Calculations with PBEsol in the unnamed code are used to track down the biaxial strain in the (001) plane at which the minimum direct gap of ZrGeO4 (I4_1/a) comes to 3.883 eV, allowing a margin of 0.030 eV. Because runs can only be performed at -1.5, -0.75, 0, +0.75 and +1.5 %, the question comes down to choosing among these settings.

A first calculation at 0 % yields 4.017 eV. Since the value is too high and the direction is not yet known, a second run is made at -1.5 %. It yields 4.268 eV. A linear estimate from the last two runs points to roughly +0.80 %, so the next run uses the nearest available setting, +0.75 %, and yields 3.888 eV. That is within the tolerance, so the search ends there, after three runs.